The aim is to find the strain along [010] under uniaxial stress for which CuAuSn2 (Pnnm) has a volume per atom of 20.831 Å³, to within 0.010 Å³. Calculations with r2SCAN, carried out in VASP 6.6.1, serve this purpose. The set of permitted settings comprises -2, -1, 0, +1 and +2 % and nothing beyond these.

An initial calculation at 0 % yields 20.886 Å³. It is known that stretching a crystal usually gives it more volume. As the value at this stage is too high, the search proceeds to -2 %, which gives 20.751 Å³. According to a linear estimate from the last two runs, the target lies at about -0.8 %. The calculation is carried out at -1 %, the nearest available setting, and produces 20.829 Å³. The result is therefore close enough to the target of 20.831 Å³, and the search ends after three runs.